Pressure and the lattice parameter a of K2TaCl6 (Fm-3m)

This search looked for the pressure that brought the lattice parameter a of K2TaCl6 (Fm-3m) to 9.6151 Å, within 0.0100 Å, using PBEsol calculations in VASP. No runs were possible at settings other than 0, 0.5, 1 and 2 GPa.

A first run was made at 0 GPa, giving 9.7837 Å. At this point the result was too high. It is known that pressure usually shortens the lattice parameters, so the search moved to 0.5 GPa. This gave 9.6929 Å. A straight line through the last two runs reached the target at about 0.93 GPa. The nearest available setting was 1 GPa, which gave 9.6177 Å. That value was close enough to 9.6151 Å, and the search stopped there, having taken three runs.